**Search over biaxial strain in the (001) plane for a prescribed mean nearest-neighbour distance of ZrTi7N4 (Cm)**

At which biaxial strain in the (001) plane does ZrTi7N4 (Cm) attain a mean nearest-neighbour distance of 2.0575 Å, within a tolerance of 0.0020 Å? Calculations with PBEsol in VASP are used to answer this. Calculations are available only at the following settings: -2, -1, 0, +1 and +2 %.

The search begins at +1 %, where the result is 2.0736 Å. At this stage the result is too high. It is known that stretching a crystal usually moves its atoms apart. The search therefore moves to 0 %, where the calculated value is 2.0659 Å.

On a linear estimate from the last two runs, the target lies near -1.1 %. The closest setting available is -1 %, and the result there is 2.0573 Å. This is sufficiently close to 2.0575 Å, and the search concludes at this point.